The ionisation energy of 15 films with (110) faces is to be calculated with PBEsol in the unnamed plane-wave code, one candidate at a time, until one meets 4.385 eV within 0.100 eV.

For each candidate, the mean nearest-neighbour distance has already been calculated, and these values are collected in the following table.

| candidate | crystal structure | film | mean nearest-neighbour distance (Å) |
|---|---|---|---|
| ZnO(110) | P4_2/mnm | 9.8 Å | 1.8977 |
| Ba2Sn3O8(110) | C2/m | 11.4 Å | 2.1186 |
| CdF2(110) | fluorite | 21.0 Å | 2.3061 |
| K2O(110) | antifluorite | 9.0 Å | 2.6267 |
| Cd2SeS(110) | I-42d | 4.2 Å | 2.4778 |
| LiF(110) | rock salt | 15.6 Å | 1.9557 |
| AlGa2N3(110) | – | 10 Å, Al at the surface | 1.8774 |
| Mg2V2O7(110) | C2/m | 10.1 Å | 1.7674 |
| ZnCuO2(110) | Pmma | 7.9 Å | 1.8826 |
| GaAlN2(110) | P4/mmm | 16.6 Å | 2.0537 |
| La2SeNF(110) | C2/m | 11.4 Å | 2.4447 |
| Mg2SbN3(110) | Cmc2_1 | 5.1 Å | 1.9715 |
| AlGaInSb2P(110) | C222_1 | 11.5 Å | 2.5590 |
| GaInP2(110) | Pmn2_1 | 3.6 Å | 2.3158 |
| YSc4InN6(110) | – | 9 Å, In at the surface | 2.2145 |

Since earlier results for films with (110) faces show a larger mean nearest-neighbour distance mostly accompanying a lower ionisation energy, the search among them relied on this tendency. We begin with ZnCuO2(110), which gives 4.765 eV. To bring the result down, we choose a crystal with a larger mean nearest-neighbour distance, LiF(110) at 1.9557 Å, which gives 7.186 eV. The result for LiF(110) runs against the rule of thumb and away from the target, indicating that the mean nearest-neighbour distance does not fully determine it. The search proceeds. To bring the result down, we choose a crystal with a larger mean nearest-neighbour distance, Cd2SeS(110) at 2.4778 Å, which gives 5.839 eV. With the result too high, the search moves to K2O(110), whose mean nearest-neighbour distance of 2.6267 Å is larger, and obtains 2.474 eV. The straight line through the last two points reaches the target at a mean nearest-neighbour distance near 2.5421 Å, and AlGaInSb2P(110), whose mean nearest-neighbour distance of 2.5590 Å is closest among those left, yields 4.431 eV. This is the crystal that was sought, and the search ends here.